This search asks which of 8 crystals of space group Pn-3m has a maximum zone-centre phonon frequency without LO shift of 434.0 cm⁻¹, within 10.0 cm⁻¹. We calculate the maximum zone-centre phonon frequency without LO shift with WC in SIESTA, one candidate at a time. The table below shows the mean nearest-neighbour distance of each candidate, as found in earlier calculations.

```
candidate  mean nearest-neighbour distance (Å)
Cu2S                                     2.121
Li2O                                     1.805
Ag2O                                     2.049
Au2S                                     2.275
Cu2O                                     1.835
In2O                                     2.205
Ag2S                                     2.326
Na2O                                     2.164
```

Among crystals of space group Pn-3m, a larger mean nearest-neighbour distance mostly goes with a lower maximum zone-centre phonon frequency without LO shift, according to earlier results. The search uses this to pick candidates.

We start with Li2O, whose maximum zone-centre phonon frequency without LO shift comes out as 745.0 cm⁻¹.

Too high, so we choose In2O, whose mean nearest-neighbour distance is larger at 2.205 Å. Its result is 320.0 cm⁻¹.

From a straight line through the last two points, the target lies at a mean nearest-neighbour distance near 2.098 Å. The nearest remaining crystal, Cu2S at 2.121 Å, returns 457.6 cm⁻¹.

A linear estimate from the last two results places the target near a mean nearest-neighbour distance of 2.135 Å. The closest remaining candidate is Na2O, at 2.164 Å, which yields 438.4 cm⁻¹.

With this result inside the tolerance, the search is complete.